The question here is which biaxial strain in the (0001) plane brings the in-plane stress of Al3Cu2 (P-3m1) to 2.4 GPa, with a tolerance of 0.5 GPa. The runs were done with PET-MAD-S 1.6 in UPET 0.3.1. We can run the calculations at -2, -1, +1 and +2 %, and at no other settings.

The first run, at −2 %, gives −5.3 GPa. The value so far is too low. Since more stretching needs more tensile stress, the next run uses +1 %, which gives 2.4 GPa. That is within the tolerance, which ends the search after two runs.